Target: a band gap of 7.2 eV within 0.2 eV, among 10 crystals of space group Cmcm. Each candidate is calculated in turn with PBE in VASP.

The formation energy of each candidate is known from earlier calculations:

| candidate | formation energy (eV/atom) |
|---|---|
| CsAu2Cl3 | -0.712 |
| LiMgF3 | -3.234 |
| InCd2N | 0.438 |
| KLaCrO4 | -2.381 |
| YGe | -0.902 |
| SrLuCuS3 | -1.661 |
| Na2PtAs2 | -0.438 |
| LaNbAl2O7 | -2.924 |
| Li4GeO4 | -2.016 |
| SrBiBrO2 | -1.984 |

The choice is guided by earlier results for crystals of space group Cmcm: where the formation energy is higher, the band gap is mostly smaller.

The search starts with YGe, whose band gap comes out as 0.0 eV. This is too low, so a crystal with a lower formation energy comes next: LiMgF3, with -3.234 eV/atom. It gives 7.1 eV. The result is within the tolerance, and this crystal is the one sought.